It is to be determined which of 13 crystals of space group C2 reaches a minimum direct gap of 4.627 eV, with a tolerance of 0.200 eV. The calculations are run one candidate at a time in GPAW 26.7.0, with PBE. The crystal structures had been relaxed with PBEsol before these calculations.

The table below gives the known mean atomic mass of every candidate.

| candidate | mean atomic mass (u) |
|---|---|
| KLiTa2O6 | 50.4 |
| ZnIn2Te2Se2 | 101.2 |
| ZnGa2Te2Se2 | 88.3 |
| Si2CO6 | 18.2 |
| LaScSi2O7 | 32.0 |
| Ga3In5P8 | 64.4 |
| AlIn4As3P2 | 77.3 |
| Hf2GeO6 | 58.4 |
| GePb2O6 | 64.8 |
| ZnAl2Te2Se2 | 76.1 |
| HfSi3O8 | 32.6 |
| Zr2SiGeO8 | 34.3 |
| HfTiO4 | 48.4 |

Earlier results for crystals of space group C2 show that those with a higher mean atomic mass mostly have a smaller minimum direct gap. This was used to guide the choice of candidates.

1. For ZnAl2Te2Se2, the first candidate, a minimum direct gap of 1.504 eV is calculated.
2. The result is below the target. Zr2SiGeO8, whose mean atomic mass is lower (34.3 u), is calculated next, and 4.734 eV is obtained.

With this, the sought crystal is found, and no further candidates were calculated.